## Finding a target density of states near the Fermi level among crystals that contain titanium

We search 13 crystals that contain titanium for a density of states near the Fermi level of 0.84 states/eV per atom, within 0.04 states/eV per atom. Each candidate is calculated in turn with PBEsol in the unnamed code. The following table lists the volume per atom of the candidates. All values come from earlier calculations.

| candidate | structure | volume per atom (Å³) |
|---|---|---|
| TiNb3N4 | Pmm2 | 10.16 |
| Ti3NbCN3 | Cm | 9.76 |
| TiWC | P3m1 | 12.30 |
| Ti4NbN5 | R-3m | 9.54 |
| TiTaC2 | R-3m | 10.44 |
| TiMoN | Imma | 11.78 |
| TiCr2S4 | C2/m | 15.97 |
| Ti2BC | P2_1/m | 10.29 |
| TiVSiC | R3m | 11.98 |
| Ti2AlIr | P4/mmm | 15.15 |
| Ti2NbMoN2 | Imm2 | 12.51 |
| TiAgRhRu | F-43m | 14.62 |
| Ti3Ta2WSi2 | Pm | 15.62 |

In earlier results for crystals that contain titanium, the volume per atom and the density of states near the Fermi level mostly rise together. A larger volume per atom thus points to a higher density of states near the Fermi level. This guides the choice.

We start with TiAgRhRu. The calculated density of states near the Fermi level is 1.32 states/eV per atom. The value exceeds the target. A smaller volume per atom is called for. TiMoN has 11.78 Å³ and gives 0.60 states/eV per atom. A linear estimate from the last two results points to a volume per atom near 12.73 Å³. The closest remaining candidate is Ti2NbMoN2 (12.51 Å³). Its result is 0.86 states/eV per atom. This is the crystal that was sought.